Finding the share of Te replaced by Se that gives Sb2AsTe2 (C2/m) the density we want

We want to find the share of Te replaced by Se at which Sb2AsTe2 (C2/m) has a density of 6.373 g/cm³, give or take 0.020 g/cm³. To get there, we run rev-vdW-DF2 in VASP 6.6.1. Keep in mind that the choices are 0, 25, 50, 75 and 100 %. We can't do a run at any other setting.

First try: 25 %, which gives 6.291 g/cm³. The value is below the target, but one run doesn't tell us which way to move. At 75 % we get 6.101 g/cm³. A linear estimate based on the last two runs says about 3 %. The nearest setting we have is 0 %, giving 6.375 g/cm³. This is close enough to 6.373 g/cm³, within the tolerance, so the search is done after three runs.